### A target volume per atom among crystals that contain thallium

Which of 9 crystals that contain thallium has a volume per atom of 31.69 Å³, within 0.70 Å³? The volume per atom is calculated for one candidate at a time, with WC in Quantum ESPRESSO 7.5. The table below gives the known mean atomic mass of every candidate.

\begin{tabular}{lrr}
\hline
candidate & structure & mean atomic mass (u) \\
\hline
Sc3TlC & Pm-3m & 70.3 \\
YTl3 & Cu3Au type & 175.5 \\
Y3TlC & Pm-3m & 96.6 \\
TlHO2 & Pa-3 & 59.3 \\
InTlAg2I4 & I422 & 130.3 \\
CsTlSnCl6 & F-43m & 74.3 \\
Tl2SnCl6 & Fm-3m & 82.2 \\
Nb4TlO5F & P4/mmm & 61.4 \\
TlAgI2 & I4/mcm & 141.5 \\
\hline
\end{tabular}

Earlier results for crystals that contain thallium suggest a rule. A higher mean atomic mass mostly comes with a larger volume per atom. Candidates were chosen with this in mind. The search begins with TlHO2, which gives 10.59 Å³. This falls short of the target. TlAgI2 is chosen next, since its mean atomic mass of 141.5 u is higher. The result is 31.80 Å³. The crystal meets the condition. The search took two runs.